### Which of the crystals that contain lead has the effective hole mass I want?

Here the task is to find, among 8 crystals that contain lead, a crystal whose effective hole mass is 0.12 mₑ, with a tolerance of 0.02 mₑ. Each candidate is calculated separately with PBEsol, running Quantum ESPRESSO. From earlier calculations I already know the minimum direct gap of each candidate:

```
candidate          minimum direct gap (eV)
ZnPb5SeS5 (P2)                       0.798
CsPbI2Br (P4/mmm)                    1.203
MgZnPb3Te5 (Cm)                      0.510
Ti2SnPb3O9 (Cmmm)                    2.391
TaInPb2O6 (I4/m)                     2.350
Si4GePbN8 (F-43m)                    1.948
Si3PbC4 (P3m1)                       1.165
ZrAl2PbO6 (I-42m)                    2.873
```

Earlier results for crystals that contain lead show that those with a larger minimum direct gap mostly have a larger effective hole mass. I use this to guide my choice. For Ti2SnPb3O9, the first candidate, I find 0.49 mₑ. That is too high, so I turn to a crystal with a smaller minimum direct gap: CsPbI2Br, at 1.203 eV. It gives 0.12 mₑ. This is close enough to the target of 0.12 mₑ, so I stop here with this crystal after two runs.